Objective: the strain along [100] under uniaxial stress at which Hf2GeSnO8 (Immm) has a mean nearest-neighbour distance of 1.978 Å, to within 0.001 Å. Method: PBEsol as implemented in GPAW. Calculations are available only at the following settings: -2.4, -1.2, 0, +1.2 and +2.4 %.

The search starts at 0 %, giving 1.976 Å. The result so far is too low. Given that stretching a crystal usually moves its atoms apart, +2.4 % is chosen next and yields 1.981 Å. From a straight line through the last two runs, the target lies at about +1.0 %. The run at +1.2 %, the closest available setting, gives 1.978 Å. With this result inside the tolerance, the search concludes after three runs.